# Search over strain along [1-100] under uniaxial stress for the target uniaxial stress of Cs2O (R-3m)

For Cs2O (R-3m), we vary the strain along [1-100] under uniaxial stress and calculate the uniaxial stress with PBE in VASP until it meets 0.22 GPa, within 0.05 GPa. We can run calculations only at -3, -1.5, +1.5 and +3 %.

A first run at -3 % returns -0.52 GPa. The current result is too low, and more stretching needs more tensile stress. The next run therefore uses -1.5 % and yields -0.25 GPa. A straight line through the last two runs reaches the target at about +1.1 %. The nearest available setting is +1.5 %, which gives 0.23 GPa. This lies within the tolerance of the target, so the search ends here.